**Locating the pressure at which Ni2AsP (C2/m) reaches a target lattice parameter b**

Calculations with PBEsol in GPAW 26.7.0 determine the pressure at which Ni2AsP (C2/m) has a lattice parameter b of 3.448 Å, to within 0.002 Å. Runs are available only at 0, 2, 4, 6 and 8 GPa.

The search begins at 2 GPa, with a result of 3.482 Å. The value is too high. Since pressure usually shortens the lattice parameters, the next setting is 6 GPa, which gives 3.460 Å.

By a linear estimate the target lies at about 8.2 GPa. The next run is at the nearest available setting, 8 GPa: 3.449 Å. This is within tolerance. The search ends.

Runs, in order of execution:

| pressure (GPa) | b (Å) |
|---|---|
| 2 | 3.482 |
| 6 | 3.460 |
| 8 | 3.449 |